## Reaching a wanted mean nearest-neighbour distance in Ca2HfMnBi4 (P-4m2) by adjusting the biaxial strain in the (001) plane

Our aim is to find the biaxial strain in the (001) plane at which Ca2HfMnBi4 (P-4m2) has a mean nearest-neighbour distance of 3.0414 Å, within 0.0020 Å. To this end we carry out a series of PBEsol calculations in VASP. We should keep in mind that runs are possible only at -0.75, 0, +0.75 and +1.5 %.

We begin at 0 %, where the calculation yields 3.0523 Å. To correct a value that is too high, we use the fact that stretching a crystal usually moves its atoms apart. It points to -0.75 % as the next setting, for which we find 3.0408 Å. This meets the target of 3.0414 Å within the tolerance, which brings the search to an end. Between the runs, interpolation puts the point of exactly 3.0414 Å near -0.711 %.